For Mg2As2O7 (C2/m), the strain along [100] under uniaxial stress is sought at which the transverse strain comes to 0.6 %, with a tolerance of 0.1 %. Each run uses r2SCAN as implemented in VASP. The available runs are restricted to the settings -2, -1, +1 and +2 %.

At +1 %, the first run yields -0.3 %. The last value was too low. Because a crystal that is stretched in one direction usually shrinks across it, the search continued at -1 %, where the value is 0.3 %. A linear estimate from the last two runs places the target near -2.0 %. The closest setting available, -2 %, yields 0.6 %. The value is within the tolerance of the target, so the search stops here, after three runs in total.